We calculate the linear thermal expansion coefficient at 300 K of Na (bcc) with PET-OMAD-S in UPET 0.3.1 at several values of the pressure, and stop when it reaches 22.80 ×10⁻⁶/K within 0.20 ×10⁻⁶/K. We restrict the search to 2, 4, 6 and 8 GPa, since the setup allows runs at these settings only.

Our first run uses 6 GPa and returns 23.38 ×10⁻⁶/K. Too high so far. To learn which way to go, we add a run at 2 GPa, which gives 32.41 ×10⁻⁶/K. We moved the wrong way. A run on the other side, at 8 GPa, gives 22.93 ×10⁻⁶/K. This falls within the tolerance, which completes the search in three runs.